Aim: find the strain along [0001] under uniaxial stress at which GaBO3 (R-3c) has a band gap of 3.93 eV (tolerance 0.01 eV). Method: PBEsol, run in CP2K. Possible settings for the runs: -1.6, -0.8, 0, +0.8 and +1.6 % only.

Run 1, at -0.8 %, gives 4.07 eV. Too high so far, and one run does not show which way to move. Second run at -1.6 %: 4.12 eV. The last two runs, joined by a straight line, meet the target at roughly +1.44 %. Using +1.6 %, the nearest available, gives 3.91 eV. Since -0.8 % and +1.6 % bracket the target, tried +0.8 %, which lies between them. It gives 3.97 eV. The target of 3.93 eV lies between the results of the neighbouring settings +0.8 % and +1.6 %. Both fall outside tolerance, so the search stops here. +1.6 % is the nearer, at 3.91 eV. A straight line between them meets the target at roughly +1.33 %.